**Adjusting pressure to reach a target change in volume per atom for ZrO2 (fluorite)**

Question: at which pressure does the change in volume per atom of ZrO2 (fluorite) reach -1.0 %, within 0.2 %? Answered with LDA calculations in SIESTA 5.4.2. Runs are limited to 3, 6, 9 and 12 GPa.

The first run, at 6 GPa, gives -2.3 %. Below target. To find the direction, a second run at 9 GPa: -3.3 %.

The last two points put the target near 2.1 GPa on a straight line. Run at 3 GPa, the nearest available, gives -1.1 %. That lies close enough to the target of -1.0 %, and the search stops here after three runs.

Runs, in the order made:

```
pressure (GPa)  change in volume (%)
6                               -2.3
9                               -3.3
3                               -1.1
```